To find which of 11 crystals that contain niobium comes within 0.07 mₑ of an effective electron mass of 0.38 mₑ, I ran LDA in VASP 6.6.1 for one candidate at a time. For each candidate, the minimum direct gap is known from previous calculations:

```
candidate   structure  minimum direct gap (eV)
KSrZrNbO6       F-43m                      2.3
RbCaHfNbO6      F-43m                      2.4
NaNbBi2O6        P4mm                      1.2
LaNbSiGeO8      I-4m2                      2.7
Li2NbVO6          R-3                      1.5
TaNbH2O6          R-3                      2.6
TaNbIn2O8       I-4m2                      2.7
LiNbO2       P6_3/mmc                      1.7
YNbSiGeO8       I-4m2                      3.2
BaNaZrNbO6      F-43m                      2.3
TaNbGa2O8       I-4m2                      3.3
```

Among crystals that contain niobium, a larger minimum direct gap has mostly gone with a larger effective electron mass in earlier results. That guided the choice here.

The first candidate is KSrZrNbO6, with an effective electron mass of 0.46 mₑ. That is too high, so the next candidate has a smaller minimum direct gap: LiNbO2, at 1.7 eV. It gives 1.62 mₑ. Against the rule of thumb, LiNbO2 moved the value away from the target. The minimum direct gap evidently does not decide alone. I continued from there. Since the value is too high, the next choice is NaNbBi2O6, whose minimum direct gap is smaller at 1.2 eV. The result is 0.39 mₑ. This crystal is the one being sought, so the search ends after three runs.